Which biaxial strain in the (0001) plane brings the density of Li2NbOsO6 (R3) to 6.29 g/cm³, within 0.01 g/cm³? The answer is sought with PBE in VASP 6.6.1. Calculations are available only at the following settings: -2.4, -1.6, -0.8 and 0 %.

The search begins at -2.4 %, with a result of 6.35 g/cm³.

So far the result is too high. It is known that stretching a crystal usually lowers its density. The search therefore continues with -1.6 % and obtains 6.29 g/cm³. This lies within the tolerance of the target, so the search ends after two runs.